Workflow record: film height of Bi2Te2Se (single layer) controlled by biaxial strain in its plane

Runs with r2SCAN+D3(BJ) in GPAW were made to find the biaxial strain in its plane at which Bi2Te2Se (single layer) had a film height of 7.064 Å, within 0.009 Å. Calculations could be carried out only at 0, +0.8, +1.6 and +2.4 %.

The first run, at 0 %, gave 7.244 Å. A value that was too high came from the first run, which had used the setting at the end of the range. The search therefore continued with +1.6 % on the only side left, and this run gave 7.124 Å.

A linear estimate from the last two runs put the target at about +2.40 %, so the next run was made at the nearest available setting, +2.4 %. It gave 7.063 Å. The tolerance was met at this point, and the search ended.